At which biaxial strain in the (001) plane does the strain normal to the plane of Ba4Sn5PbO15 (P4/mmm) reach -0.638 %, within 0.100 %? Calculations with PET-OMAD-S in UPET answer this. Runs are possible at -2, -1, +1 and +2 % and at no other setting.

A first run is made at -2 %, and it gives 1.306 %. It is known that a crystal that is stretched in a plane usually gets thinner across it. Since the value so far is too high, this points the search toward -1 %, and that setting gives 0.629 %. From a straight line through the two latest points, the target should be near +0.9 %. At +1 %, the nearest possible setting, we get -0.581 %. No more runs are needed, since this result is within the tolerance of the target.